# Finding the strain along [111] under uniaxial stress that gives ZnS (zinc blende) the wanted isotopically pure lattice thermal conductivity at 300 K

The question here is what strain along [111] under uniaxial stress brings the isotopically pure lattice thermal conductivity at 300 K of ZnS (zinc blende) to 46.59 W/(m K), to within 0.10 W/(m K). Calculations with PBEsol in VASP answer it. For this check, the available settings are -1, -0.5, 0, +0.5 and +1 %, so the answer has to come from one of those.

First run at 0 %: 47.54 W/(m K).

That's too high, and one run doesn't show which way to go, so the next is at +0.5 %. It gives 46.53 W/(m K).

That meets the target of 46.59 W/(m K) within the tolerance. The search is finished.

If one wanted exactly 46.59 W/(m K), interpolation points to about +0.470 %.